# Ga3PO7 (R3m): finding the right biaxial strain in the (0001) plane for a target mean nearest-neighbour distance

Looking for the biaxial strain in the (0001) plane that puts the mean nearest-neighbour distance of Ga3PO7 (R3m) at 1.7329 Å to within 0.0008 Å, using PBE calculations in VASP 6.6.1. The available settings are limited to 0, +1, +2 and +3 %, and the answer must be sought among these.

Run 1 at +1 % gives 1.7382 Å. 0 % is the next setting to try, since the current value is too high and stretching a crystal usually moves its atoms apart. It comes out at 1.7328 Å. That matches 1.7329 Å within the tolerance. Search finished. For the record, interpolation between runs puts exactly 1.7329 Å at about +0.02 %.